Search among crystals of space group Pm for a given lattice parameter b

The aim is to find which of 13 crystals of space group Pm has a lattice parameter b of 3.58 Å, within 0.01 Å. The lattice parameter b is calculated for one candidate at a time with Tersoff in LAMMPS 22 Jul 2025.

The following table gives the known mean atomic mass of each candidate.

```
candidate  mean atomic mass (u)
Si7Ge9                    53.14
Si3Ge                     39.22
Si7C                      26.08
Si5Ge                     35.51
Si9Ge7                    47.57
SiGe                      50.36
Si3Ge5                    55.93
Si5Ge3                    44.79
Si7Ge                     33.65
Si11C                     26.75
Si11Ge5                   42.01
SiGe15                    69.85
Si13Ge3                   36.44
```

For crystals of space group Pm, earlier results link a higher mean atomic mass with a larger lattice parameter b in most cases. Candidates are picked on that basis. The search starts with Si3Ge5, which gives 3.94 Å. Above target. Next is Si7C, chosen for its lower mean atomic mass (26.08 u), with the result 3.58 Å. With this result the target of 3.58 Å is met, and the search stops after two runs.